Selecting among crystals of space group P4/mmm by elastic constant C33

Using LDA in CP2K, we calculate the elastic constant C33 of 12 crystals of space group P4/mmm one by one until a value of 164.6 GPa, within 5.0 GPa, is found. Earlier calculations give the formation energy for every candidate, as listed in the following table.

| candidate | formation energy (eV/atom) |
|---|---|
| CdSnTeSe | -0.318 |
| YScAs2 | -1.536 |
| YScP2 | -1.641 |
| GaInSe2 | -0.425 |
| Ge2SeS | -0.263 |
| GeSnS2 | -0.371 |
| CdHgTeSe | -0.216 |
| YScN2 | -2.196 |
| GeSnSe2 | -0.263 |
| Ge2Sn2TeSe3 | -0.209 |
| ZnSnTeSe | -0.238 |
| HgGeTeSe | -0.083 |

Earlier results for crystals of space group P4/mmm link a higher formation energy to a lower elastic constant C33 in most cases, and the candidates are chosen accordingly.

YScN2 is calculated first and gives an elastic constant C33 of 406.0 GPa. Since the result exceeds the target, the next candidate has a higher formation energy. This is Ge2Sn2TeSe3 (-0.209 eV/atom), which gives 162.2 GPa. This matches the target of 164.6 GPa, so the search ends with this crystal.